### Finding the share of Sn replaced by In that gives Ge2Sn2C (Cm) a chosen lattice parameter b

Using r2SCAN in the unnamed plane-wave code, we look for the share of Sn replaced by In that brings the lattice parameter b of Ge2Sn2C (Cm) to 3.732 Å, with a tolerance of 0.009 Å. The available settings are limited to 0, 8.33, 12.5 and 25 %.

We start at 12.5 % and get 3.848 Å. Since the value is too high and one run shows no direction, we add a run at 0 %. It comes out at 3.912 Å. Since the value moved away from the target, we go the other way to 25 %, which gives 3.737 Å. The result is close enough to the target, so we are done after three runs.